# Mean nearest-neighbour distance across crystals of space group P-6m2: searching for a target value

We have 10 crystals of space group P-6m2 and want the one whose mean nearest-neighbour distance is 1.982 Å, give or take 0.020 Å. Each candidate is calculated separately with r2SCAN+D3(BJ)-ATM in the unnamed code. The table below gives the known mean atomic mass of each candidate.

```
candidate   mean atomic mass (u)
Sc2CdSnO6                  41.70
WMoS4                      68.01
Na2LiCuTe2                 61.94
ZnGeN2                     41.51
Ta2SeS                    118.23
WMoO4                      57.30
ReMo3S8                    60.88
ZnSnN2                     53.03
V2SeS                      53.23
WMoSe4                     99.28
```

What helps in picking candidates is that, for crystals of space group P-6m2, earlier results mostly pair a higher mean atomic mass with a larger mean nearest-neighbour distance.

First up is WMoS4, with a mean nearest-neighbour distance of 2.404 Å.

That is too high, so the next candidate should have a lower mean atomic mass: ZnGeN2, with 41.51 u. It gives 1.862 Å.

A linear estimate from the last two results suggests a mean atomic mass of about 47.38 u. Among those left, ZnSnN2 is closest with 53.03 u. Its result is 1.980 Å.

So this crystal is the one, found after three runs.